Screening tin-doped crystals by maximum gap near the Fermi level

The search covers 13 tin-doped crystals. The goal is a maximum gap near the Fermi level within 0.080 eV of 1.298 eV, computed with r2SCAN in VASP 6.6.1 for one candidate after another. The table lists the distance to the site's neighbours of each candidate, taken from earlier calculations.

```
candidate   crystal structure                             defect  mean distance to neighbours (Å)
K2Al2Sb2O7              P-3m1         Sn-doped, cell of 26 atoms                             1.96
BiVO4                  I4_1/a         Sn-doped, cell of 24 atoms                             2.36
GaCd2AgTe4              I-42m         Sn-doped, cell of 32 atoms                             2.91
Mg3Sb2                  P-3m1         Sn-doped, cell of 30 atoms                             2.91
CrCuS2                    R3m         Sn-doped, cell of 28 atoms                             2.67
BN                          –  Sn-doped, sheet, cell of 32 atoms                             2.01
Ga3Sb2As                I-4m2         Sn-doped, cell of 30 atoms                             2.64
AlGaCu2O4               P-3m1         Sn-doped, cell of 32 atoms                             2.07
Zn2SiGeP4                 I-4         Sn-doped, cell of 32 atoms                             2.47
AlGa2SbP2                P3m1         Sn-doped, cell of 24 atoms                             2.56
Al3As2P                 I-4m2         Sn-doped, cell of 30 atoms                             2.60
BeTe              zinc blende         Sn-doped, cell of 54 atoms                             2.51
ZnCu2SiTe4              I-42m         Sn-doped, cell of 32 atoms                             2.60
```

Earlier results for tin-doped crystals show that those with a larger distance to the site's neighbours mostly have a smaller maximum gap near the Fermi level. This guides the choice.

1. The first calculation, for Sn-doped Mg3Sb2, gives a maximum gap near the Fermi level of 0.359 eV.
2. The value is too low. Moving to a smaller distance to the site's neighbours, we take Sn-doped Ga3Sb2As, whose distance to the site's neighbours is 2.64 Å, and obtain 0.210 eV.
3. The rule of thumb fails for Sn-doped Ga3Sb2As, whose result is further from the target. Since the distance to the site's neighbours does not tell the whole story, the search continues. Since the value falls short of the target, we pick Sn-doped BiVO4, with a smaller distance to the site's neighbours of 2.36 Å. Its result is 1.323 eV.

With this result, the crystal fits the target of 1.298 eV, and no further candidates are needed. The search took three runs.